I looked for a crystal among 11 films with (11-20) faces that contain antimony with a surface energy of 0.57 J/m², within 0.01 J/m², calculating the surface energy for one candidate at a time with PET-OMat-S+D3(BJ) in UPET.

Earlier calculations provide the mean nearest-neighbour distance for each candidate, as listed in the following table.

| candidate | crystal structure | film | mean nearest-neighbour distance (Å) |
|---|---|---|---|
| CdSnSbP(11-20) | R3m | 8.7 Å | 2.58 |
| Ga2In3Sb2As3(11-20) | R3m | 8.6 Å | 2.60 |
| In2SbP(11-20) | P3m1 | 6.7 Å | 2.62 |
| Ga3SbAs2(11-20) | P3m1 | 6.3 Å | 2.50 |
| GaInSb2(11-20) | P3m1 | 4.5 Å | 2.68 |
| Ga4InSbAs4(11-20) | R3m | 8.3 Å | 2.50 |
| GaAlSb2(11-20) | R3m | 6.6 Å | 2.67 |
| Al2SbAs(11-20) | R3m | 4.2 Å | 2.48 |
| Al2GaSbAs2(11-20) | P3m1 | 4.1 Å | 2.46 |
| GaInSbAs(11-20) | R3m | 8.6 Å | 2.56 |
| Al2Ga2InSb5(11-20) | R3m | 4.4 Å | 2.66 |

In earlier results for films with (11-20) faces that contain antimony, the ones whose mean nearest-neighbour distance is larger mostly have a surface energy that is lower. This trend, which I apply only within films with (11-20) faces that contain antimony, guided the choice.

Starting with Al2SbAs(11-20), I obtain 0.68 J/m².

Because this is too high, I picked Ga2In3Sb2As3(11-20) next, with a larger mean nearest-neighbour distance (2.60 Å). The calculation yields 0.58 J/m².

This crystal is therefore the one I was looking for.